### Setting the lattice parameter a of K3Ta3B2O12 (P-62m) by adjusting the share of K replaced by Rb

This page records a search for the share of K replaced by Rb at which the lattice parameter a of K3Ta3B2O12 (P-62m) comes to 8.82 Å, with a tolerance of 0.01 Å. All runs use PBEsol in GPAW. We can run calculations at 0, 33.3, 66.7 and 100 % and at no other settings.

A first calculation at 100 % yields 8.87 Å. The first run used the setting at one end of the range, and its value came out too high. That leaves only the settings on one side, so 66.7 % is tried next. It gives 8.86 Å. Since the last step fell short of the target while moving the right way, we continue to 33.3 %. The result is 8.84 Å. Right direction, not far enough: the next run goes on to 0 % and gives 8.81 Å. That is close enough to the target of 8.82 Å, and the search stops after four runs. By interpolation between the runs, exactly 8.82 Å would fall at about 11.1 %.